**Which biaxial strain in its plane gives Pt3TeSe3S2 (single layer) the wanted mean nearest-neighbour distance**

The aim is to find the biaxial strain in its plane at which Pt3TeSe3S2 (single layer) has a mean nearest-neighbour distance of 2.4494 Å, to within 0.0020 Å. Calculations use PBEsol in VASP. Runs are possible only at -2, -1, 0, +1 and +2 %, so the answer is limited to these settings.

The search begins at 0 %, which gives 2.4564 Å. The current result is too high, and stretching a crystal usually moves its atoms apart. The search accordingly continues with −1 % and obtains 2.4491 Å. That meets the target of 2.4494 Å within the tolerance. The search ends after two runs. By interpolation, the setting for exactly 2.4494 Å lies near −0.96 %.